Finding the biaxial strain in the (001) plane at which Ta2VC3 (Immm) reaches a target in-plane stress

Sought: the biaxial strain in the (001) plane that brings the in-plane stress of Ta2VC3 (Immm) to 13.679 GPa, within 2.000 GPa. Each run uses PBE in CP2K 2026.2. The available settings are -2.4, -1.2, +1.2 and +2.4 %. No other setting can be run.

Starting at −2.4 %, the result is −17.058 GPa.

It is known that more stretching needs more tensile stress. Because the current value is too low, the next run used +1.2 % and obtained 7.531 GPa.

A straight line through the last two runs reaches the target at about +2.1 %. The nearest available setting, +2.4 %, gives 14.430 GPa.

This is within the tolerance. The search is complete after three runs.